The task is to find which of 9 crystals of space group I-42m has a minimum direct gap of 2.289 eV, to within 0.100 eV. Calculations with r2SCAN in VASP give the minimum direct gap of one candidate at a time. The table below collects the formation energy of every candidate, taken from earlier calculations.

| candidate | formation energy (eV/atom) |
|---|---|
| HfBeAg2S4 | −0.9064 |
| Al3InSb4 | −0.2524 |
| Li2CdGeTe4 | −0.6167 |
| TiZnCu2Se4 | −0.7194 |
| NaLaHf2O6 | −3.6062 |
| Cd4Te3Se | −0.6046 |
| CdCu2SiSe4 | −0.4757 |
| Li3VO4 | −2.5890 |
| InCd2CuS4 | −0.7125 |

Earlier results for crystals of space group I-42m show that those with a higher formation energy mostly have a smaller minimum direct gap, and this guides the choice of the next candidate.

For the first candidate, Li2CdGeTe4, the calculation gives 1.149 eV.

The value lies below the target, and HfBeAg2S4, with a lower formation energy of −0.9064 eV/atom, comes next. The calculation yields 2.266 eV.

This crystal fits the target of 2.289 eV, and the search concludes after two runs in total.